My goal was a volume per atom of 10.450 Å³ for Li6TeO6 (R-3), within 0.020 Å³, by adjusting the biaxial strain in the (0001) plane. I did the calculations in VASP at the PBE level. I can't choose the setting freely. The runs can be done at 0, +1.2, +2.4 and +3.6 % and at no other values.

I began with +1.2 %, which gave 10.318 Å³. The value so far was too low. Since stretching a crystal usually gives it more volume, I knew which side to go to, and the next run at +3.6 % gave 10.604 Å³.

Following a straight line through the last two results, I expected the target near +2.3 %. So I tried +2.4 %, the nearest setting, and got 10.460 Å³. This is close enough to 10.450 Å³, and the search ended with that run.